At what biaxial strain in the (001) plane does the minimum direct gap of SiGe (zinc blende) reach 2.732 eV, within 0.030 eV? We answer this with calculations using G0W0@PBE in VASP. These calculations start from structures that had already been relaxed with PBEsol. Only the following settings are available for runs: -1.6, -0.8, 0, +0.8 and +1.6 %.

At 0 %, the starting point, the result is 2.582 eV. We are below the target and do not yet know in which direction the value rises, so a second run is made at +1.6 %. It yields 2.224 eV. Drawing a straight line through the last two results, we expect the target near −0.67 %. We run at −0.8 %, the closest setting available, and obtain 2.657 eV. Still short of the target, we go on in the same direction to −1.6 %, which yields 2.727 eV. Since this is within the tolerance, the search is finished after four runs.